# Matching a target formation energy among crystals of space group R3

This search looked for a crystal among 11 crystals of space group R3 whose formation energy came to -1.72 eV/atom within 0.09 eV/atom, calculating each candidate in turn with PBEsol in VASP.

The candidates and their known values of mean atomic mass were as follows.

| candidate | mean atomic mass (u) |
|---|---|
| NaLiTaNbSe6 | 77.76 |
| AlFe3O6 | 29.05 |
| Pt3Te4S2 | 128.86 |
| GaAu4Sb | 163.23 |
| GaCuSn2O6 | 46.67 |
| In8AsN7 | 68.22 |
| BaFe2SnO6 | 46.37 |
| BaSrLaRuO6 | 56.09 |
| Sc2Ga3InN6 | 41.50 |
| AlBiO3 | 56.79 |
| LaAlBi2O6 | 67.98 |

The choice of candidates followed earlier results for crystals of space group R3, in which a higher mean atomic mass mostly came with a higher formation energy.

The first candidate was GaAu4Sb, with a formation energy of 0.00 eV/atom.

This was too high, so a crystal with a lower mean atomic mass came next: NaLiTaNbSe6, with 77.76 u. It gave -0.71 eV/atom.

The result exceeded the target, and AlFe3O6, whose mean atomic mass was 29.05 u, was chosen for its lower mean atomic mass. It gave -1.74 eV/atom.

This was the crystal that had been looked for, and the search ended.